The biaxial strain in the (001) plane at which BaAl4 (I4/mmm) attains a strain normal to the plane of 0.5 %, within 0.1 %, is sought through calculations with PBEsol+D3 in GPAW 26.7.0. The runs are restricted to -1.5, -0.75, +0.75 and +1.5 %.

At +0.75 % the result is -0.5 %. With the current value too low, the search moves to -1.5 %, because a crystal that is stretched in a plane usually gets thinner across it. This setting gives 1.0 %. By a straight line through the two latest runs, the target lies at about -0.75 %, so -0.75 % is next, giving 0.5 %. This meets the target within the tolerance and concludes the search.

A complete list of the runs, in the order made, follows.

| strain (%) | normal strain (%) |
|---|---|
| 0.75 | -0.5 |
| -1.5 | 1.0 |
| -0.75 | 0.5 |